Finding the biaxial strain in the (001) plane at which Si7SnC8 (Cm) has a desired minimum direct gap

Calculations with GFN1-xTB in tblite were used to locate the biaxial strain in the (001) plane at which the minimum direct gap of Si7SnC8 (Cm) came to 2.048 eV, within 0.008 eV. All calculations used structures previously relaxed with PBEsol. Only the settings -1, -0.5, 0, +0.5 and +1 % were available for the calculations.

At -1 %, the initial run resulted in 1.961 eV. An extreme setting was used first, and its result was too low. This left settings on one side only. Of these, -0.5 % was calculated next, with a result of 2.007 eV. A linear estimate from the last two runs placed the target near -0.05 %. The run at 0 %, the closest available setting, yielded 2.049 eV. This met the target of 2.048 eV within the tolerance, completing the search after three runs.

The runs were performed in the sequence given in the following table.

| strain (%) | minimum direct gap (eV) |
|---|---|
| -1 | 1.961 |
| -0.5 | 2.007 |
| 0 | 2.049 |